Using SIESTA 5.4.2 with RPBE, we search for the biaxial strain in the (0001) plane at which the volume per atom of SiC (P6_3mc) comes to 11.18 Å³ within 0.02 Å³. Runs are only possible at the following settings: 0, +0.8, +1.6 and +2.4 %.

At 0 %, the starting point, the result is 10.69 Å³.

So far the value is too low. Since stretching a crystal usually gives it more volume, the next run moves to the side that this points to, with +1.6 %, and gives 11.00 Å³.

A linear estimate through the two most recent results points to about +2.53 %. At +2.4 %, the nearest setting available, we get 11.17 Å³.

The result falls within the tolerance, which completes the search in three runs.